Mean nearest-neighbour distance of SiGe15 (Pm) as a function of strain along [010] under uniaxial stress

The target is a mean nearest-neighbour distance of 2.426 Å ± 0.001 Å for SiGe15 (Pm). The required strain along [010] under uniaxial stress is found from Tersoff runs in LAMMPS. Calculations are available only at -4.5, -3, -1.5 and 0 %.

The run at 0 % returns 2.436 Å. The value is too high. Since stretching a crystal usually moves its atoms apart, the next setting is -1.5 %, which gives 2.427 Å. The result lies within tolerance, so the search stops after two runs.